### Search among crystals that contain aluminium for a target volume per atom

Among 13 crystals that contain aluminium, one with a volume per atom of 20.82 Å³ within 0.50 Å³ is sought. r2SCAN+D3(BJ) calculations in GPAW treat one candidate at a time.

The candidates and their mean atomic masses, known in advance:

```
candidate  structure  mean atomic mass (u)
Al3BAs2P2       P3m1                  37.9
Al3SbAs2       I-4m2                  58.8
Al2AsP          P3m1                  40.0
AlCl3            R-3                  33.3
Al6AsP5        P-4m2                  32.6
Al2AsP           R3m                  40.0
AlInSbAs        Pmm2                  84.6
AlHO2         Cmc2_1                  15.0
AlGa2As2P      I-4m2                  57.9
Al4As3P        I-42m                  45.5
AlB3PN3         Pmm2                  16.6
Al4As3P           Cm                  45.5
AlBAs2           R3m                  46.9
```

Among crystals that contain aluminium, a higher mean atomic mass has mostly gone with a larger volume per atom in earlier results. The choice of the next candidate relies on this, within crystals that contain aluminium only.

A first calculation for Al4As3P (Cm) yields 22.04 Å³. Too high: the search moves to a lower mean atomic mass, choosing Al2AsP (P3m1) (40.0 u). The result is 21.46 Å³. A linear estimate through the last two points gives a mean atomic mass of about 33.9 u, so AlCl3, at 33.3 u, is next. It yields 21.81 Å³. The result for AlCl3 moved away from the target, against the rule of thumb, so the mean atomic mass is not all that counts. The search continues. The next candidate, Al6AsP5, has a lower mean atomic mass of 32.6 u and gives 20.71 Å³. With this result the crystal meets the target of 20.82 Å³, after four runs in all.